Searching crystals of space group R3m for a crystal with a target band gap

Among 11 crystals of space group R3m, I searched for one whose band gap is 2.898 eV to within 0.090 eV. Each candidate was calculated separately with PBEsol in CP2K 2026.2. I took the structures from an earlier relaxation at the r2SCAN level.

The candidates and their known mean atomic mass are as follows.

| candidate | mean atomic mass (u) |
|---|---|
| Al2In3N5 | 46.85 |
| InGaZnO4 | 44.85 |
| NaAsNF | 32.73 |
| Ga4Sb2PN | 70.92 |
| Al4In3As6N | 65.42 |
| HfSiC2 | 57.65 |
| BaTiO3 | 46.64 |
| Co2PdRu2Si10 | 47.15 |
| Al5B2N7 | 18.18 |
| Hf2PC | 99.99 |
| ZrHfSiC | 77.45 |

Earlier results for crystals of space group R3m link the two properties: a higher mean atomic mass mostly means a smaller band gap. I pick the candidate accordingly. My first calculation was for ZrHfSiC. It gave 0.000 eV. The result is below the target. Next came Al5B2N7, with a lower mean atomic mass of 18.18 u, which gave 2.907 eV. That matches the target of 2.898 eV within the tolerance, so this is the crystal I was after.